Setting the lattice parameter c of MgGeBiP (R3m) by variation of pressure

Calculations with revPBE, performed in SIESTA 5.4.2, were used to establish at which pressure the lattice parameter c of MgGeBiP (R3m) came to 27.6242 Å within a tolerance of 0.0600 Å. Only the settings 0, 2, 4 and 8 GPa were accessible to the calculations.

The search began at 2 GPa, where the result was 27.9243 Å.

The current value was too high, and because pressure usually shortens the lattice parameters, the search turned to the side this implied. At 8 GPa the result was 27.1563 Å.

A linear estimate put the target at approximately 4.3 GPa. The closest setting that could be used was 4 GPa, where the result was 27.6140 Å.

This met the target of 27.6242 Å within the tolerance, and no further runs were made.

Every run mentioned above appears in the following table, arranged in the order of execution.

\begin{tabular}{lr}
\hline
pressure (GPa) & c (Å) \\
\hline
2 & 27.9243 \\
8 & 27.1563 \\
4 & 27.6140 \\
\hline
\end{tabular}